A product of resistivity and mean free path of 20.680 ×10⁻¹⁶ Ω m², within 0.070 ×10⁻¹⁶ Ω m², was sought for CoPtO2 (R-3m) by varying the shear strain between [1-100] and [11-20]. All runs were performed with PBEsol in the unnamed code. Only the values 0, +1.5, +3 and +4.5 % can be sampled in the calculations.

Initially, a value of 21.517 ×10⁻¹⁶ Ω m² was obtained at 0 %. Since the first run, at the outermost setting, gave too high a value, only one direction was left open. Accordingly, +3 % was examined next, and 20.642 ×10⁻¹⁶ Ω m² was obtained. The value agrees with the target of 20.680 ×10⁻¹⁶ Ω m² within the tolerance, and the search was therefore stopped after two runs. Interpolation between the runs places exactly 20.680 ×10⁻¹⁶ Ω m² at about +2.87 %.